### Strain along [010] under uniaxial stress as a control parameter for the minimum direct gap of MgZnO2 (C2/m)

At which strain along [010] under uniaxial stress does the minimum direct gap of MgZnO2 (C2/m) reach 1.79 eV, within 0.01 eV? This section answers the question with PBEsol calculations in VASP. Calculations are available only at 0, +1, +2 and +3 %.

Beginning at +2 %, the calculation returns 1.84 eV. Since the result is too high and its dependence on the setting is not yet known, a second run follows at +1 %. It yields 1.89 eV. From a linear estimate through the last two points, the target lies at about +3.0 %. The next run therefore uses +3 % and gives 1.79 eV. With this result inside the tolerance, the search is complete.